The task is to find the biaxial strain in the (001) plane that brings the Fermi velocity of Ni2AuSn (P4/mmm) to 3.71 ×10⁵ m/s within 0.03 ×10⁵ m/s. I use PBE in CP2K 2026.2 for each run. For the calculations, I am limited to 0, +1.2, +2.4 and +3.6 %.

I start at 0 %, which gives 3.61 ×10⁵ m/s.

I began with the setting at the end of the range. The value there is too low, so the remaining candidates all lie on one side, and I continue with +1.2 %, which gives 3.78 ×10⁵ m/s. No setting meets the tolerance. 0 % and +1.2 % are neighbours and bracket the target of 3.71 ×10⁵ m/s, yet both miss it. I take +1.2 % as the closest, with 3.78 ×10⁵ m/s, and note that linear interpolation puts the target at about +0.7 %.